To determine which of 10 crystals that contain tungsten has a mean nearest-neighbour distance of 1.96 Å (tolerance 0.02 Å), successive r2SCAN calculations were performed in VASP, one candidate at a time.

For each candidate the mean atomic mass is already available, and the values are listed below.

| candidate | structure | mean atomic mass (u) |
|---|---|---|
| WAs2 | Pa-3 | 111.23 |
| Ta2W4C3N3 | Cm | 97.94 |
| Ba2MnWO6 | Fm-3m | 60.94 |
| TaW3 | Fm-3m | 183.12 |
| TiWSeS | P3m1 | 85.68 |
| ZrTi2W3N6 | P3m1 | 68.54 |
| W3P2N | R32 | 104.58 |
| TaReW2 | F-43m | 183.71 |
| Cu2WSnO6 | R-3 | 52.56 |
| NbWSi2 | Pmc2_1 | 83.23 |

Among crystals that contain tungsten, earlier results show that a higher mean atomic mass generally goes with a larger mean nearest-neighbour distance. This trend guided the choice of candidates. The search started with Ba2MnWO6, yielding 2.15 Å. To lower the value, a candidate with a lower mean atomic mass was selected. Cu2WSnO6, with 52.56 u, gave 1.97 Å. This crystal thus satisfies the target of 1.96 Å and concludes the search.